Here the aim is to adjust the pressure until the mean nearest-neighbour distance of Sc2Ni2SnTe (R3m) comes within 0.003 Å of 2.545 Å. Each run is a calculation with PBEsol in VASP. In the present case, a calculation can be run at 0, 3, 6 and 9 GPa only.

At 0 GPa, the calculated value is 2.583 Å.

Our result is too high, and we use what is known to decide the next step. As pressure usually brings the atoms closer together, the appropriate setting is 6 GPa. With it we obtain 2.545 Å. The value agrees with the target of 2.545 Å within the tolerance, which concludes the search after two runs.